We looked for a crystal among 13 crystals of space group R3 whose band gap is 2.695 eV, within 0.100 eV, calculating one candidate at a time using LDA in VASP. For reference, here is the mean nearest-neighbour distance of every candidate, taken from previous calculations.

| candidate | mean nearest-neighbour distance (Å) |
|---|---|
| Ni3PtSi4 | 2.35 |
| Co4Si3Ge | 2.30 |
| Al4NiPt3 | 2.49 |
| Li7TaSe6 | 2.47 |
| YAl3O6 | 1.89 |
| Fe3RuC4 | 1.87 |
| LiTaNbAgO6 | 1.97 |
| MgZn4CdO6 | 1.96 |
| In4AgAu3 | 2.78 |
| MgSnBi2O6 | 2.09 |
| HfPbBi2O6 | 2.16 |
| NaTaNbCuO6 | 1.97 |
| Hf3Si3N8 | 1.80 |

The choice is guided by earlier results for crystals of space group R3. In these, crystals with a larger mean nearest-neighbour distance mostly have a smaller band gap.

1. Starting with Co4Si3Ge, the calculated band gap is 0.000 eV.
2. Below the target, so the search turns to a smaller mean nearest-neighbour distance. For Fe3RuC4, with a mean nearest-neighbour distance of 1.87 Å, the result is 0.204 eV.
3. Too low, so we looked for a smaller mean nearest-neighbour distance. The choice is Hf3Si3N8, whose mean nearest-neighbour distance is 1.80 Å, and the result is 2.698 eV.

This crystal is the one we were looking for, so the search stops here.